We calculate the volume per atom of W3MoTe8 (Pm) with PBE+D3(BJ) in GPAW at several values of the share of Te replaced by Se until it equals 24.311 Å³ within 0.200 Å³. The calculations can be run at 0, 12.5, 62.5, 75 and 100 % and at no other setting.

At 100 %: 20.274 Å³. With the extreme setting the value is too low, which leaves settings on one side only. 75 % comes next and gives 21.531 Å³.

The last two runs, joined by a straight line, point to about 20 %. At 12.5 %, the closest available, the result is 23.848 Å³. Drawing a straight line through the last two results gives roughly 0 %. The closest setting, 0 %, yields 24.395 Å³. The result is close enough to 24.311 Å³, so the search is complete after four runs.